Among 10 crystals of space group C2/m, one with a shear modulus of 38 GPa to within 6 GPa is sought. Candidates are calculated one after another, using MACE-MPA-0 in MACE. The candidates and their volume per atom, known from earlier calculations, are as follows.

| candidate | volume per atom (Å³) |
|---|---|
| Ta2NbMoC4 | 11.1 |
| Pt4SiGe | 15.8 |
| Ti6CN5 | 9.6 |
| ZrHf2SnO8 | 11.1 |
| Mn3FeTe4 | 22.5 |
| AgAu3Pd4 | 16.6 |
| ZnNi2Pt3 | 13.7 |
| CoNi2Pd | 12.2 |
| Sr4NbRhO8 | 14.7 |
| Ni5Pd | 11.8 |

Earlier results show that for crystals of space group C2/m the shear modulus is mostly lower when the volume per atom is larger. The choice of candidates follows this trend.

The first candidate is Ti6CN5, with a calculated shear modulus of 189 GPa.

This is above the target, so a crystal with a larger volume per atom is taken next: AgAu3Pd4, with a volume per atom of 16.6 Å³. It gives 42 GPa.

This lies within the tolerance, which identifies this crystal as the one sought.